Suppose we need a density of 8.28 g/cm³, within 0.30 g/cm³, and have 9 crystals of two elements to choose from. Using LDA in VASP, we calculate the density of one candidate after another.

We already have the mean atomic mass for all of them, as listed below.

```
candidate           mean atomic mass (u)
NaCl (rock salt)                   29.22
PbSb (rock salt)                  164.48
GaSb3 (Cu3Au type)                108.75
TlBr (CsCl type)                  142.14
Li2Pt (P6/mmm)                     69.65
LiMg3 (Fm-3m)                      19.96
LuC2 (I4/mmm)                      66.33
BaSi (Cmcm)                        82.71
MnZn (CsCl type)                   60.16
```

Among crystals of two elements, a higher mean atomic mass mostly goes with a higher density, according to earlier results. This helps us choose.

The first candidate is NaCl, with a density of 2.37 g/cm³. The result is below the target, so we move to a higher mean atomic mass. The crystal GaSb3, at 108.75 u, gives 7.34 g/cm³. That is too low, so the next crystal should have a higher mean atomic mass: TlBr, with 142.14 u. It gives 8.32 g/cm³. So this is the crystal we wanted, found after three runs.